## Looking through crystals that contain cadmium for a target value of shear modulus

Question: which of 12 crystals that contain cadmium has a shear modulus of 21.9 GPa, within 0.5 GPa? The shear modulus is calculated for one candidate at a time, with PBE in the unnamed code. Each candidate already has a calculated formation energy. These are:

| candidate | formation energy (eV/atom) |
|---|---|
| CdSnPb4Te6 (P-3m1) | -0.37 |
| Cd2Sn2AsP3 (C2) | -0.12 |
| Na2CdSi (F-43m) | 0.03 |
| NbVZnCdO7 (P1) | -2.08 |
| Zn2CdHgS4 (P3m1) | -0.58 |
| CdHg2Te2Se (P3m1) | -0.29 |
| V2Cd2O7 (C2/m) | -1.97 |
| CdF2 (fluorite) | -2.18 |
| MgZn2CdTe4 (P-4m2) | -0.55 |
| Be3Cd3Se5S (P3m1) | -0.61 |
| Cd4Te2SeS (P2/m) | -0.36 |
| Zn2Cd2SeS3 (P3m1) | -0.67 |

Choice of candidate uses a trend from earlier results: among crystals that contain cadmium, those with a higher formation energy mostly have a lower shear modulus.

Run 1 is NbVZnCdO7. Result: 27.5 GPa.

Since the value is too high, a crystal with a higher formation energy is chosen next. This is Zn2Cd2SeS3, with -0.67 eV/atom, and it gives 21.6 GPa.

Close enough to 21.9 GPa, so this crystal is the answer. Stopped after two runs.